The minimum direct gap of GeTe (R3m) as a function of pressure

This section locates, by r2SCAN calculations in VASP, the pressure for which the minimum direct gap of GeTe (R3m) equals 0.78 eV within 0.01 eV. Calculations are available only at 0, 0.5, 1 and 2 GPa.

The calculation at 2 GPa, the starting point, gives 0.62 eV. Starting from an extreme setting, the first run fell short of the target. With one side of the range excluded, 1 GPa was chosen next and gave 0.73 eV. A straight line through the two most recent points meets the target near 0.55 GPa. The run at 0.5 GPa, the nearest possible setting, yields 0.78 eV. This value falls within the tolerance, and no further runs are needed.

The following table summarizes all runs in the order in which they were carried out.

```
pressure (GPa)  minimum direct gap (eV)
2                                  0.62
1                                  0.73
0.5                                0.78
```